**Finding the biaxial strain in the (001) plane that gives Ta (bcc) a chosen density**

Using PBE in VASP, we search for the biaxial strain in the (001) plane at which the density of Ta (bcc) comes to 16.174 g/cm³, allowing a deviation of 0.020 g/cm³. Our calculations admit no settings other than 0, +1, +2 and +3 %.

The first run, at +1 %, gives 16.279 g/cm³. The value so far is too high. Since stretching a crystal usually lowers its density, the next run moves to +3 %, which gives 16.060 g/cm³. A straight line through the last two runs reaches the target at about +2.0 %. The nearest available setting is +2 %, and it gives 16.161 g/cm³. The value falls within the tolerance, which concludes the search.